# Which of the crystals that contain arsenic comes closest to the wanted mean nearest-neighbour distance

The search concerns 11 crystals that contain arsenic. The aim is to find one with a mean nearest-neighbour distance of 2.57 Å ± 0.03 Å, calculating the candidates one at a time with PBE in VASP.

Listed below is the mean atomic mass, already available, for each candidate.

| candidate | structure | mean atomic mass (u) |
|---|---|---|
| MoAs | P6_3/mmc | 85 |
| ZnSiAsP | R3m | 50 |
| Ga6As | R-3m | 70 |
| Al4Ga4AsN7 | Pm | 35 |
| AlIn4AuAs5P | Cm | 91 |
| Li2ZnCdAs2 | P-4m2 | 57 |
| KAsO3 | Fd-3m | 32 |
| Ga5AsP4 | R3m | 55 |
| GaAs | P4/mmm | 72 |
| NbAsO4 | Pmn2_1 | 39 |
| Ga5In3As8 | P3m1 | 81 |

Earlier results for crystals that contain arsenic show that those with a higher mean atomic mass mostly have a larger mean nearest-neighbour distance. This guides the choice.

NbAsO4 is calculated first and gives a mean nearest-neighbour distance of 1.84 Å.

The value lies below the target. Next comes AlIn4AuAs5P, which has a higher mean atomic mass, namely 91 u, and gives 2.56 Å.

This crystal fulfils the condition. The search ends after two runs.